This brief looks among 16 crystals that contain germanium for one with an electronic permittivity of 2.694, with a tolerance of 0.100. Runs use PBEsol in VASP 6.6.1, one candidate at a time. I start from the minimum direct gaps of the candidates, which earlier calculations provide:

| candidate | minimum direct gap (eV) |
|---|---|
| HfTi2GeO8 (P2) | 2.8 |
| TiGeO4 (P6_3mc) | 4.4 |
| Zn2GeSnO6 (C2/m) | 1.6 |
| Ge2SnO6 (C2) | 2.7 |
| Ti2SiGeN4O2 (P1) | 2.6 |
| Ti2GeO6 (C2) | 3.9 |
| Ti2GeO6 (C222) | 3.7 |
| HfSi2GeO8 (Pmmm) | 1.8 |
| Sc2Ge2O7 (C2/m) | 4.4 |
| GeC (wurtzite) | 2.9 |
| Hf2GeO6 (P-3m1) | 2.3 |
| PbGeO3 (C2/m) | 1.5 |
| HfGeO4 (P2/c) | 3.6 |
| Li2TiGeO5 (P4/nmm) | 3.9 |
| Hf2GeN4 (P2_1/m) | 1.6 |
| HfTiGe2O8 (C2/m) | 1.4 |

For crystals that contain germanium, earlier results show minimum direct gap and electronic permittivity mostly moving in opposite directions: a larger minimum direct gap usually means a lower electronic permittivity. I pick candidates accordingly.

1. First, HfTiGe2O8: 5.309.
2. The result is above the target. Next is Ti2GeO6 (C222), whose minimum direct gap is larger at 3.7 eV. It gives 3.234.
3. Too high. I pick Ti2GeO6 (C2), with a larger minimum direct gap of 3.9 eV, and get 3.425.
4. Contrary to the rule of thumb, the result for Ti2GeO6 (C2) drifted away from the target. The minimum direct gap is not the only factor. To lower the value, a candidate with a larger minimum direct gap was selected. TiGeO4, with 4.4 eV, gave 2.642.

That puts it within the tolerance of the target, so this is the crystal sought, found after four runs.